Among 14 films with (0001) faces, one with an ionisation energy of 6.27 eV is sought. The tolerance is 0.20 eV. Calculations use PBEsol in VASP 6.6.1 and cover one candidate per run. The following table gives the band gap of the candidates. These values come from earlier calculations.

```
candidate	crystal structure	film	band gap (eV)
Al2S3(0001)	R-3c	8.2 Å	2.4
In2S3(0001)	R-3c	8.8 Å	1.8
LaCl3(0001)	P6_3/m	8.6 Å	3.9
Ge15As2N18(0001)	–	8 Å, As at the surface	0.9
Y2O3(0001)	R-3c	14.9 Å	2.4
K3Sb(0001)	P6_3/mmc	5.3 Å	0.6
In2O3(0001)	R-3c	9.7 Å	1.4
Si(0001)	P6_3/mmc	15.8 Å, H-capped	0.5
Na3Bi(0001)	P6_3/mmc	4.8 Å	0.2
Li2MgPb(0001)	P6_3/mmc	4.3 Å	0.3
Li3Bi(0001)	P6_3/mmc	16.9 Å	0.6
C5S2O8(0001)	–	8 Å, S at the surface	2.5
Al5GaO9(0001)	–	13 Å, Ga at the surface	4.0
GaIn3O6(0001)	–	10 Å, Ga at the surface	1.7
```

For films with (0001) faces, earlier results link the band gap to the ionisation energy. A larger band gap mostly means a higher ionisation energy. Candidates are chosen accordingly.

1. Run 1: Li2MgPb(0001). Result: 2.81 eV.
2. The value lies below the target. So the next candidate should have a larger band gap. C5S2O8(0001) is chosen, at 2.5 eV. Its result is 6.09 eV.

This crystal matches the target of 6.27 eV. The search is complete after two runs.